**Searching films with (11-20) faces that contain sulfur for a crystal with the ionisation energy I need**

Among 11 films with (11-20) faces that contain sulfur, I looked for one with an ionisation energy of 4.681 eV (within 0.060 eV), calculating the candidates one after another with LDA in SIESTA. These calculations start from structures that had already been relaxed with PBE. From earlier calculations, the band gap of each candidate is already known:

| candidate | crystal structure | film | band gap (eV) |
|---|---|---|---|
| ZnHg2SeS2(11-20) | P3m1 | 8.3 Å | 1.179 |
| Cd2SeS(11-20) | P3m1 | 8.6 Å | 1.712 |
| Zn3Cd2SeS4(11-20) | R3m | 8.0 Å | 2.063 |
| AlInS3(11-20) | R3c | 6.4 Å | 1.062 |
| Pb2SeS(11-20) | R-3m | 4.3 Å | 1.596 |
| Mg3Se2S(11-20) | P3m1 | 4.2 Å | 3.229 |
| LiNbS3(11-20) | R3c | 9.5 Å | 1.086 |
| SnPbSeS(11-20) | R3m | 12.8 Å | 0.881 |
| MgZn4S5(11-20) | R3m | 7.8 Å | 2.819 |
| Zn3Se2S(11-20) | P3m1 | 8.0 Å | 2.130 |
| Zn2SeS(11-20) | – | 8 Å, S at the surface | 2.278 |

Since earlier results for films with (11-20) faces that contain sulfur show that a larger band gap mostly comes with a higher ionisation energy, that relation is used to decide which candidate to try.

1. The search begins with Pb2SeS(11-20), for which the ionisation energy is 4.939 eV.
2. As the result lies above the target, the search continues with ZnHg2SeS2(11-20), where the band gap is smaller at 1.179 eV, and obtains 5.958 eV.
3. For ZnHg2SeS2(11-20) the value went the wrong way despite the rule of thumb, which shows that the band gap alone does not decide the outcome. Even so, the search goes on. Being too high, this calls for a candidate with a band gap that is smaller. SnPbSeS(11-20), at 0.881 eV, gives 4.690 eV.

This crystal fits the requirement, so no further candidates need to be checked.